# Selection by Debye temperature within a set of crystals of space group R3m

This search covers 11 crystals of space group R3m. The target is a Debye temperature of 446.3 K, within 9.0 K. PBEsol calculations in the unnamed code are run for one candidate at a time. The candidates and their mean nearest-neighbour distances, known from earlier calculations, are shown in the table below.

```
candidate   mean nearest-neighbour distance (Å)
BaTiO3                                     2.06
Zr2AuRhSn2                                 2.69
In7As6P                                    2.62
K4CdAsP                                    2.92
Cu3AsSe3S                                  2.30
V2Ru3Ge2                                   2.47
AlGaIn2Sb4                                 2.70
ScZnInO4                                   2.03
MgZnSe2                                    2.47
ZnAl4As4Se                                 2.43
Mg4CdSe2S3                                 2.48
```

Within crystals of space group R3m, the mean nearest-neighbour distances and Debye temperatures from earlier results mostly move in opposite directions. A larger mean nearest-neighbour distance thus points to a lower Debye temperature. This guides which candidate is tried next.

The calculation for MgZnSe2 comes first. It yields 249.1 K.

The result falls short of the target. So we choose ScZnInO4, whose mean nearest-neighbour distance is smaller at 2.03 Å. Its result is 450.9 K.

This crystal fulfils the target of 446.3 K. The search is complete.